At what strain along [111] under uniaxial stress does Ti4Co7Ge6 (Im-3m) reach a density of 7.942 g/cm³, to within 0.006 g/cm³? I run PET-MAD-S 1.6 calculations in UPET 0.3.1 to answer that. Keep in mind that the setup allows -1, 0, +1 and +2 % and nothing else.

At 0 %, the first run comes out at 7.902 g/cm³.

So far the value comes out too low. I choose −1 % next because stretching a crystal usually lowers its density, and it gives 7.944 g/cm³.

This meets the target 7.942 g/cm³ within the tolerance, so no further runs are needed.